This section describes a search among 11 crystals that contain nitrogen for a band gap of 2.68 eV, within a tolerance of 0.20 eV. Each candidate was calculated in turn with HISS as implemented in the unnamed code. For all candidates, the mean atomic mass is already known. The values are given in the following table.

```
candidate          mean atomic mass (u)
ZrHfTiAlN (Amm2)                   71.7
Cu3N (ReO3 type)                   51.2
Zr2HfAlN (Cmcm)                    80.4
B2AsN (P-4m2)                      27.6
MgHfN2 (P3m1)                      57.7
Ga2AsN (Cm)                        57.1
Hf3C2N (I4/mmm)                    95.6
Sc2Al2InN5 (C2/m)                  32.9
TiMo2N (P4/nmm)                    63.4
Sc3AlN4 (Amm2)                     27.2
Hf2NbN (Cmmm)                     116.0
```

For crystals that contain nitrogen, earlier results indicate that the band gap is mostly smaller where the mean atomic mass is higher. The choice of candidates follows this trend.

The search begins with Sc3AlN4. Its band gap is 4.11 eV. The value lies above the target. A crystal with a higher mean atomic mass is therefore next: Cu3N, whose mean atomic mass is 51.2 u. It gives 1.26 eV. Fitting a straight line to the last two results gives a mean atomic mass of about 39.2 u for the target. The next candidate is Sc2Al2InN5 (32.9 u), the nearest one remaining, which gives 3.67 eV. The search did not yield a suitable crystal for the target of 2.68 eV. Based on the values obtained and the rule used to choose candidates, such a crystal should have a mean atomic mass between 32.9 u and 51.2 u. There is no untried candidate in this range. The nearest value was that of Sc2Al2InN5, 3.67 eV.